Using VASP with rSCAN, we calculate the band gap of 15 crystals that contain oxygen one at a time, until one reaches 6.63 eV within 0.10 eV. All crystal structures used here come from an earlier relaxation with PBE+D3(BJ). Each candidate's mean atomic mass is known beforehand and given below.

| candidate | structure | mean atomic mass (u) |
|---|---|---|
| Al2CdSiO6 | P-3m1 | 29.05 |
| Sb3AsO6 | P2_1 | 53.62 |
| Sb2O3 | P2_1/c | 58.30 |
| Sb3As5O12 | P1 | 46.59 |
| AuHg3SO | Pmm2 | 141.13 |
| SnO | Pmn2_1 | 67.35 |
| WMoS2O2 | P-6m2 | 62.65 |
| CdSn3O4 | Amm2 | 66.57 |
| Al2HgSiO6 | P-3m1 | 37.86 |
| ZnSn3O4 | Amm2 | 60.69 |
| MgSnO2 | P4mm | 43.75 |
| SbAsO3 | P2_1/c | 48.94 |
| BPO4 | I222 | 17.63 |
| ZrMo2O8 | P-3m1 | 37.37 |
| AuHg3O2 | Pmma | 138.46 |

The choice is guided by earlier results for crystals that contain oxygen: where the mean atomic mass is higher, the band gap is mostly smaller.

The first candidate is Sb2O3, with a band gap of 2.86 eV. With the result too low, we turn to BPO4, which has a lower mean atomic mass (17.63 u). Result: 6.63 eV. With this result, the crystal that was looked for is found after two runs.